For Sc2S3 (C2/m), the strain along [010] under uniaxial stress is varied until the volume per atom lies within 0.010 Å³ of 21.352 Å³. The volume per atom at each setting is calculated with PBE in VASP 6.6.1. Runs are available only at -1, -0.5, 0, +0.5 and +1 %.

We begin at +1 % and obtain 21.559 Å³.

The last result is too high. Given that stretching a crystal usually gives it more volume, the search continues with +0.5 %. The result there is 21.499 Å³.

From the last two runs, a straight line places the target at roughly -0.72 %, so the nearest available setting, -0.5 %, is run next and gives 21.378 Å³.

The change was in the right direction but too small. Going further, to -1 %, gives 21.317 Å³.

The search ends without a match. Results for -1 % and -0.5 %, adjacent settings, lie on either side of 21.352 Å³, both outside the tolerance. The nearest is -0.5 % at 21.378 Å³. Interpolating linearly gives about -0.71 %.